### Screening crystals of space group Pmm2 for a wanted minimum direct gap

Which of 13 crystals of space group Pmm2 has a minimum direct gap of 3.5 eV, within 0.1 eV? The minimum direct gap is calculated with PBEsol in VASP 6.6.1, one candidate at a time.

Formation energy for each candidate, from earlier calculations:

| candidate | formation energy (eV/atom) |
|---|---|
| TaNbS5 | −0.66 |
| MgGeCS | −0.05 |
| AlGa5As4P2 | −0.35 |
| Ba2TiPbO6 | −2.51 |
| ScAuSn2O6 | −1.55 |
| KLiAgI3 | −1.09 |
| NaLuHf2O6 | −3.27 |
| Zr4SO7 | −3.19 |
| K2MgTiO4 | −2.28 |
| ScAl2InSb4 | −0.14 |
| Ca2TaBiO6 | −2.46 |
| Mg3CdTe3Se | −0.77 |
| Al2In4As3P3 | −0.28 |

For crystals of space group Pmm2, earlier results link a higher formation energy mostly to a smaller minimum direct gap. The next candidate is picked accordingly. The first run, for Mg3CdTe3Se, gives 1.6 eV. Below the target, so a lower formation energy is needed: Zr4SO7, at −3.19 eV/atom, gives 1.7 eV. Too low. Next is NaLuHf2O6, whose formation energy is lower (−3.27 eV/atom). Result: 3.5 eV. This crystal is therefore the answer, found after three runs.